Dependence of the density of Mn3SeS2 (I-4m2) on biaxial strain in the (001) plane

The aim is the biaxial strain in the (001) plane that brings the density of Mn3SeS2 (I-4m2) to 3.613 g/cm³ within 0.006 g/cm³. The calculations use PET-OMat-S in UPET. Calculations are available only at -3.6, -2.4, -1.2 and 0 %.

The calculation at 0 %, the starting point, gives 3.601 g/cm³. The value so far is too low. Since stretching a crystal usually lowers its density, the next run used -1.2 %, which gave 3.633 g/cm³. Between -1.2 % and 0 %, two adjacent settings, the result passes through 3.613 g/cm³ without either run falling within the tolerance. The search thus ends without a match. The nearest result, 3.601 g/cm³, belongs to 0 %, and interpolation places the target at about -0.4 %.